Among 13 crystals of three elements, one is sought whose mean nearest-neighbour distance lies within 0.0200 Å of 2.6023 Å. Candidates are calculated one after the other, using PET-OMat-S in UPET.

The mean atomic mass of each candidate is already known and listed below.

```
candidate           mean atomic mass (u)
Ga5InN6 (C2/m)                     45.62
Co5Ni2Pt3 (P4/mmm)                 99.73
Ni2Pt2W (C2/m)                    138.28
VBiSe4 (Cm)                        95.97
Ti3SnO8 (C2/m)                     32.53
KIrS2 (P-3m1)                      73.86
GaAl3N4 (Pm-3m)                    25.84
TiFeAs (P-62m)                     59.54
TiNbCu (P4/nmm)                    68.11
La2MgS4 (spinel)                   61.48
FeNi6Pt (Cmcm)                     75.39
NbW4C5 (I4/mmm)                    88.83
Mg3SeS2 (I-4m2)                    36.00
```

Within crystals of three elements, the mean nearest-neighbour distance is mostly larger where the mean atomic mass is higher. Earlier results show this trend. It guides which candidate comes next. The first candidate is Co5Ni2Pt3. Its mean nearest-neighbour distance comes out at 2.5603 Å. The value falls short. Moving to a higher mean atomic mass, the next candidate is Ni2Pt2W (138.28 u). It gives 2.6082 Å. This crystal is the match. The search took two runs.